The question is at which strain along [0001] under uniaxial stress the band gap of AlGa2N3 (P3m1) reaches 2.164 eV, within 0.010 eV. I answered it with PBEsol calculations in FLEUR MaX-R8.1. I can only run it at 0, +0.8, +1.6 and +2.4 %.

I started at 0 %. That gives 2.299 eV. Since the first run already used a setting at the end of the range, there was nowhere to go but back. Its value had been too high. I moved to +1.6 %. That run gives 2.169 eV. That is close enough to the target of 2.164 eV, and I stopped there.